The question was at which strain along [0001] under uniaxial stress the volume per atom of CsGa7 (R-3m) reaches 23.18 Å³, to within 0.03 Å³. I've tried to answer it with r2SCAN calculations in VASP. We can run at -1, 0, +1 and +2 %, but not at anything in between or beyond those.

Starting at 0 %, I obtained 23.01 Å³. So far the value had come out too low. As stretching a crystal usually gives it more volume, the sensible next step was +2 %, and that run gave 23.35 Å³. Drawing a straight line through the last two results gives about +1.0 % for the target. The closest setting I could use was +1 %, and there the result was 23.18 Å³. That falls within the tolerance, so no further runs were needed.